The task was to find which of 10 crystals of four elements has an effective hole mass of 1.27 mₑ, within 0.07 mₑ. The effective hole mass was calculated for one candidate at a time with r2SCAN in the unnamed plane-wave code. The band gap of each candidate was already known from earlier calculations and is listed below.

```
candidate    structure  band gap (eV)
HfTiGe2O8         Immm          2.015
MgZn2PbTe4       P-4m2          1.060
Sr2ZrHfO6         I4/m          4.436
Al2Ga2Sb3P        Cmm2          0.502
MgGePN            P3m1          1.673
AlGa3Sb2As2       Cmm2          0.457
ZrAl2PbO6          R32          2.450
Cs3KNa4Se4       P-43m          1.964
Na4Zn4AsP3       P-43m          0.886
GaBiTeO6          P312          2.838
```

Among crystals of four elements, earlier data showed band gap and effective hole mass mostly rising together: a larger band gap usually meant a larger effective hole mass. Candidates were picked accordingly. Na4Zn4AsP3 was calculated first. Its effective hole mass came out at 0.18 mₑ. With the result too low, the search moved to a larger band gap: ZrAl2PbO6 (2.450 eV), which gave 1.31 mₑ. The search ended with ZrAl2PbO6, whose result of 1.31 mₑ met the target. It required two runs in all.